### Search among films that contain tin for a set ionisation energy

This entry records a search among 12 films that contain tin for one with an ionisation energy of 4.227 eV, within 0.100 eV. Candidates are calculated one after another with PBEsol, using VASP.

The candidates and their mean nearest-neighbour distance, taken from earlier calculations, are shown below.

| candidate | crystal structure | film | mean nearest-neighbour distance (Å) |
|---|---|---|---|
| TiSnS4(110) | Imma | 5.0 Å | 2.3426 |
| GeSnO4(001) | I4_1/a | 10.7 Å | 1.8609 |
| GeSn2Te2Se(11-20) | P3m1 | 4.3 Å | 2.7481 |
| Ge4SnTe4S(11-20) | R3m | 6.3 Å | 2.6297 |
| Mg3ZnSn2O6(100) | – | 13 Å, Sn at the surface | 2.0870 |
| Si2Ge2SnC(100) | Imm2 | 3.6 Å | 2.1282 |
| ZnSnSb2(110) | – | 9 Å, Sb at the surface | 2.6692 |
| ZnSn2O5(001) | Cmcm | 15.4 Å | 1.9998 |
| HfSnO4(100) | Cmmm | 6.8 Å | 1.9998 |
| SnPb2TeSe2(010) | Imm2 | 9.3 Å | 2.9442 |
| PtSnS(001) | P2_13 | 6.1 Å | 2.3868 |
| Mg2ZnSnO4(110) | – | 8 Å, Sn at the surface | 2.1048 |

Among films that contain tin, a larger mean nearest-neighbour distance has mostly gone with a lower ionisation energy in earlier results. The search uses this to pick the next candidate.

Starting with ZnSnSb2(110), the result is 4.515 eV.

Since this lies above the target, the next candidate is GeSn2Te2Se(11-20), with a larger mean nearest-neighbour distance of 2.7481 Å. It gives 4.641 eV.

For GeSn2Te2Se(11-20) the result moves away from the target, which shows that the mean nearest-neighbour distance does not decide everything. As the result is too high, the search moves to a larger mean nearest-neighbour distance, choosing SnPb2TeSe2(010) (2.9442 Å). This gives 4.292 eV.

This is the crystal that matches 4.227 eV, so the search finishes here.